Finding the strain along [0001] under uniaxial stress that gives K2PdC2 (P-3m1) the minimum direct gap I want

Which strain along [0001] under uniaxial stress brings the minimum direct gap of K2PdC2 (P-3m1) to 1.431 eV, within 0.006 eV, can be answered with PBE calculations in CP2K, and that is what was done here. The crystal structures were relaxed beforehand with PBEsol. The choice is restricted to 0, +0.5, +1 and +1.5 %, since those are the only settings at which runs can be made.

At 0 %, the first result is 1.361 eV. The first run used the setting at the very end of the range, and its result was too low, so the search continued with the settings on the only side left, beginning with +0.5 %. It gave 1.390 eV. A straight line through the last two runs reaches the target at about +1.21 %. The nearest available setting is +1 %, which gives 1.419 eV. The direction was right, but the step was too small. Going further, to +1.5 %, yields 1.448 eV. The target of 1.431 eV lies between the results for +1 % and +1.5 %, which are neighbouring settings, but neither result is within the tolerance. The closest is +1 % at 1.419 eV, and a straight line between the two results would reach the target at about +1.21 %.